Find the thickness of a film with (11-20) faces at which GaInSbAs (P3m1) has an ionisation energy of 5.7 eV, within 0.1 eV. The runs use B3LYP in the unnamed code. The structures had been relaxed beforehand with a different method, PBEsol. The search is restricted to 4.3, 6.4, 8.6 and 10.7 Å, since no other settings can be run.

The first run, at 10.7 Å, gives 5.2 eV. Result of the first run: too low, at the end of the range. Hence the search continues on the one remaining side, with 6.4 Å, which gives 5.5 eV.

The last step pointed the right way but stopped short. At 4.3 Å, further on, the result is 5.7 eV. Close enough to 5.7 eV, within the tolerance. Done.

The following table summarizes every run described above, in order.

| thickness (Å) | ionisation energy (eV) |
|---|---|
| 10.7 | 5.2 |
| 6.4 | 5.5 |
| 4.3 | 5.7 |